**Finding a crystal with a chosen transverse speed of sound among crystals of space group I-4m2**

Which of these 16 crystals of space group I-4m2 has a transverse speed of sound of 1.37 km/s, within 0.10 km/s? I calculate the transverse speed of sound one candidate at a time, with PBEsol in the unnamed code. From previous calculations, the candidates have the following mean nearest-neighbour distances:

```
candidate   mean nearest-neighbour distance (Å)
TiWO4                                      1.95
Zr2HfTiN4                                  2.20
LuScAs2O8                                  1.78
InAgAu2                                    2.89
CoCuRhMo                                   2.57
In2CuAsSe2                                 2.51
Nb4CN2                                     2.15
TaAl2Ru                                    2.76
TiGa2Ag                                    2.72
Zr2HfNbN4                                  2.24
Zr2HfAlN4                                  2.13
ThGaSi                                     2.65
TiWC                                       2.04
LuScV2O8                                   1.78
In5Bi2P3                                   2.64
Cd5S4O                                     2.43
```

For crystals of space group I-4m2, I know from earlier results that the transverse speed of sound is mostly lower when the mean nearest-neighbour distance is larger. I pick candidates accordingly.

LuScAs2O8 comes first. It gives 3.44 km/s.

Too high. Moving to a larger mean nearest-neighbour distance, the next choice is In2CuAsSe2 (2.51 Å), which yields 2.02 km/s.

A linear estimate gives a mean nearest-neighbour distance of about 2.84 Å. Among the remaining candidates, InAgAu2 is closest with 2.89 Å. It gives 1.36 km/s.

This crystal fits, which ends the search.